# Finding the share of P replaced by N that gives InP (zinc blende) the wanted volume per atom

At which share of P replaced by N does InP (zinc blende) have a volume per atom of 17.516 Å³? We accept a deviation of 0.500 Å³. The calculations use r2SCAN in the unnamed plane-wave code. The available settings are 0, 25, 50, 75 and 100 %. No other values can be used.

Run 1 is at 25 %. We get 22.870 Å³.

This is too high. One run does not show which way to go. So we make a second run at 0 %. It gives 25.766 Å³.

A straight line through the last two points crosses the target near 71 %. The closest setting we can run is 75 %. It gives 17.838 Å³.

This lies within the tolerance. The search took three runs.